### Finding the share of Au replaced by Ga at which AuSn (NiAs type) has a given lattice parameter a

Find the share of Au replaced by Ga for which the lattice parameter a of AuSn (NiAs type) equals 4.47 Å, within 0.01 Å. The calculations use HISS and run in the unnamed code. A calculation is possible at 0, 6.25, 12.5 and 25 %, but at no other setting.

At 0 %, the first calculation gives 4.35 Å. The first run used a setting at one end of the range, and its value is too low. Only settings on one side remain. The next run uses 12.5 %. It gives 4.39 Å.

We moved in the right direction but fell short. We go on to 25 %. The result is 4.47 Å. This value is close enough to the target of 4.47 Å. The search stops here.

For reference, the runs are listed below in the order in which they were made.

| share replaced (%) | a (Å) |
|---|---|
| 0 | 4.35 |
| 12.5 | 4.39 |
| 25 | 4.47 |